**Setting the mean nearest-neighbour distance of Al2AsP (Pmn2_1) through adjustment of the thickness of a film with (110) faces**

Using UPET 0.3.1 with PET-OMat-S, a series of runs is made to locate the thickness of a film with (110) faces at which the mean nearest-neighbour distance of Al2AsP (Pmn2_1) matches 2.3487 Å to within 0.0020 Å. Runs may be carried out at 3.4, 6.8, 10.2 and 13.6 Å, and at no other settings.

At 13.6 Å, the starting point, the result is 2.3787 Å. The first run was made at one end of the range of settings, and its value came out too high. Only settings on one side of it therefore remain, so 10.2 Å was run next, giving 2.3694 Å. Still short of the target, though heading the right way, so the next run goes on to 6.8 Å. The result is 2.3482 Å. That lies within tolerance of the target of 2.3487 Å, and the search stops after three runs.